### Workflow record: mean nearest-neighbour distance of GeSe (single layer) controlled by biaxial strain in its plane

For GeSe (single layer), the biaxial strain in its plane was sought at which the mean nearest-neighbour distance equalled 2.5018 Å to within 0.0005 Å. The runs used PBEsol in GPAW. The set of settings at which runs could be made was restricted to -2, -1, 0, +1 and +2 %.

Starting at 0 %, the calculated value was 2.5038 Å. The result was too high. With only one point, the direction was unknown, so -2 % was tried next, and it gave 2.5085 Å. A straight line through the last two runs reached the target at about +0.9 %. The nearest setting available was +1 %, which gave 2.5015 Å. This value was accepted as within the tolerance, which ended the search.